The aim of this search is to find the pressure at which the lattice parameter a of Li2AsCl (P-6m2) reaches 3.721 Å, within 0.010 Å. Each run is a PBEsol calculation in the unnamed code. Runs are available only at the following settings: 0, 2, 4, 6 and 8 GPa.

The first run, at 0 GPa, gives 3.799 Å. A result that is too high can be corrected with a known relation, namely that pressure usually shortens the lattice parameters. Following it, the search continues at 2 GPa, which gives 3.723 Å. This value matches 3.721 Å within the tolerance, which ends the search.